The question here is which of 10 tellurium-doped crystals that contain iodine reaches a substitution energy of 0.62 eV, within 0.10 eV. Candidates are calculated one after the other with PBEsol, using VASP.

The table below lists the distance to the site's neighbours of each candidate, taken from earlier calculations.

```
candidate  crystal structure                                                               defect  mean distance to neighbours (Å)
Ba2AgIO6               Fm-3m                                           Te-doped, cell of 40 atoms                           1.9542
Cr5P4I4                 P3m1                                           Te-doped, cell of 26 atoms                           2.6775
MgIBr                      –                                    Te-doped, sheet, cell of 36 atoms                           2.8721
Ca3PI3                I4_132                                           Te-doped, cell of 28 atoms                           3.0940
Hg2AsI                   R3m                                           Te-doped, cell of 28 atoms                           2.8471
KNaI2                   R-3m                                           Te-doped, cell of 28 atoms                           3.3842
CuI              zinc blende                                           Te-doped, cell of 32 atoms                           2.4747
KI                 CsCl type                                           Te-doped, cell of 32 atoms                           3.6517
AgI                   I4/mmm  Te-doped, −0.8% biaxial strain in the (001) plane, cell of 32 atoms                           2.8564
RbKIBr                P4/mmm                                           Te-doped, cell of 32 atoms                           3.4961
```

For tellurium-doped crystals that contain iodine, the distance to the site's neighbours and the substitution energy have mostly risen together in earlier results. Those with a larger distance to the site's neighbours tend to have a higher substitution energy, and this guides the choice. The first candidate is Te-doped MgIBr, and its substitution energy comes out as 2.36 eV. To bring the result down, the search picks a crystal with a smaller distance to the site's neighbours: Te-doped CuI (2.4747 Å). It gives 0.69 eV. This crystal meets the target of 0.62 eV, which ends the search.